### Control of the lattice parameter c of ScAl2BiO6 (I-42m) by pressure

We determine, with LDA in VASP, the pressure at which ScAl2BiO6 (I-42m) attains a lattice parameter c of 7.375 Å to within 0.003 Å. The accessible settings are restricted to 0, 2, 4 and 8 GPa.

The run at 4 GPa returns 7.370 Å.

The result so far is too low. Given that pressure usually shortens the lattice parameters, 2 GPa is run next and yields 7.383 Å. Between the adjacent settings 2 GPa and 4 GPa, the result crosses the target of 7.375 Å without either falling within tolerance. 4 GPa is closest, with 7.370 Å. Linear interpolation gives about 3.2 GPa.